We want to find the thickness of a film with (11-20) faces at which GaSbP6 (R3m) has a mean nearest-neighbour distance of 2.2811 Å, to within 0.0010 Å. The calculations are done with PBEsol in VASP. The runs can only be carried out at the following settings: 7.3, 10.9, 14.5 and 18.2 Å.

We start at 18.2 Å and obtain 2.3017 Å. Because the opening run was made at an extreme setting and already gave a value that is too high, the search can only move in one direction. We continue with 14.5 Å, which yields 2.2978 Å. The last step went the right way but not far enough. We go further, to 10.9 Å, and obtain 2.2916 Å. Right direction, not far enough. A run at 7.3 Å gives 2.2818 Å. This lies within the tolerance around the target of 2.2811 Å, so the search ends after four runs.